At which strain along [010] under uniaxial stress does GaIn2N3 (Pm) attain a uniaxial stress of -3.37 GPa, within 0.50 GPa? The question was addressed by a series of PET-OMat-S calculations in UPET 0.3.1. Only the settings -2.4, -1.2, +1.2 and +2.4 % can be used for the runs.

The search was started at +2.4 %, where a value of 4.08 GPa was obtained. Because more stretching needs more tensile stress, a result that is too high indicates on which side the next setting lies. +1.2 % was therefore run, giving 2.11 GPa. A straight line through the last two runs reaches the target at about -2.1 %. The nearest available setting, -2.4 %, gave -4.50 GPa. As the results at -2.4 % and +1.2 % fall on either side of the target, -1.2 % was calculated next and gave -2.19 GPa. It was found that -3.37 GPa falls between the results for -2.4 % and -1.2 %, which are neighbouring settings, while neither result is within the tolerance. The search was therefore ended without a match. -2.4 % is the closest, at -4.50 GPa. A linear estimate places the target at about -1.8 %.